We calculate the density of 9 crystals that contain nickel one after the other with BEEF-vdW in VASP 6.6.1, until a value lies within 0.090 g/cm³ of 8.311 g/cm³. The mean atomic mass of each candidate, known beforehand, is listed here.

| candidate | structure | mean atomic mass (u) |
|---|---|---|
| Ni5GeAs | P4/mmm | 63.0 |
| NiPtGe | P4/nmm | 108.8 |
| Al4NiCu | C2/m | 38.4 |
| Ni3Sb | P6_3/mmc | 74.5 |
| Al7Co4NiPt2 | Pm | 62.4 |
| Ni4Mo | I4/m | 66.1 |
| FeCo2Ni | Pmm2 | 58.1 |
| Ni8W | I4/mmm | 72.6 |
| HfNiSi2 | Pmn2_1 | 73.3 |

Within crystals that contain nickel, earlier results link a higher mean atomic mass to a higher density in most cases. Candidates are chosen with this in mind.

1. First, HfNiSi2 is calculated. Its density is 8.572 g/cm³.
2. Since the value is above the target, the next candidate has a lower mean atomic mass: Ni8W at 72.6 u, giving 10.497 g/cm³.
3. For Ni8W, the rule of thumb fails: the result moved away from the target. The mean atomic mass alone does not settle the matter, so the search goes on. Since the value is above the target, the next candidate has a lower mean atomic mass: Al7Co4NiPt2 at 62.4 u, giving 8.141 g/cm³.
4. Joining the last two results by a straight line gives a mean atomic mass of roughly 63.1 u. Among those left, Ni5GeAs is nearest at 63.0 u. It yields 8.360 g/cm³.

This value matches the target of 8.311 g/cm³ within the tolerance, so the search ends with this crystal.